Using PBE in the unnamed code, I look for the share of Nb replaced by Ta at which the bulk modulus of NbN (I4_1md) equals 319.50 GPa, within 1.00 GPa. For this exercise, runs are possible at 0, 25, 50, 75 and 100 % only.

I begin with 50 %, which yields 324.74 GPa.
The value is above the target. With a single run I cannot tell the direction, so I try 25 % next and get 318.83 GPa.
This meets the target of 319.50 GPa within the tolerance, and the search stops.